The search concerned 10 crystals that contain scandium. A volume per atom of 24.896 Å³, with a tolerance of 0.600 Å³, was to be found, and the candidates were calculated one at a time at the r2SCAN+rVV10 level with the unnamed code. The mean atomic mass was available for every candidate in advance and is tabulated below.

```
candidate       mean atomic mass (u)
ScInO3 (R-3)                    41.6
ScCl3 (R-3)                     37.8
ScGaO3 (R-3)                    32.5
Sc2GaInO6 (R3)                  37.0
ScInGeS (P3m1)                  66.1
Sc3InN4 (Pmmm)                  38.2
ScNb2VB4 (Cm)                   40.6
Sc6AlN7 (C2/m)                  28.2
Sc2GeTe4 (R3m)                  96.1
YSc2Al3N6 (Cm)                  28.7
```

In earlier results for crystals that contain scandium, candidates with a higher mean atomic mass mostly showed a larger volume per atom as well. The search is directed accordingly.

1. The search was started with ScGaO3. Its volume per atom was found to be 10.564 Å³.
2. The value falls short of the target. Accordingly, ScInGeS, whose mean atomic mass is higher at 66.1 u, was calculated next and yielded 24.775 Å³.

This crystal is therefore the one that was sought, and the search is ended.